At which strain along [001] under uniaxial stress does the volume per atom of Al4As3P (P-43m) reach 21.48 Å³? A deviation of 0.01 Å³ is allowed. The runs use GFN1-xTB in tblite 0.8.0. The settings at which a calculation may be performed are restricted to -2, -1, 0, +1 and +2 %.

The first run is at 0 %. It gives 21.54 Å³. So far the result was too high. It is known that stretching a crystal usually gives it more volume. That pointed to −2 % as the next setting. The run gave 21.43 Å³. Draw a straight line through the last two results. It meets the target near −1.1 %. The closest setting is −1 %, which gives 21.48 Å³. The value is close enough to the target. No further runs are needed.